At which pressure does the volume per atom of NbMoCN (R3m) come to 10.77 Å³, within 0.02 Å³? This was answered with PBE calculations in VASP. Runs were possible only at 0, 3, 6, 9 and 12 GPa.

A first calculation at 0 GPa returned 10.88 Å³.

The value so far was too high. Since pressure lowers the volume per atom, the next run used 3 GPa, which gave 10.77 Å³. The result fell inside the tolerance, so no further runs were made. The search took two runs.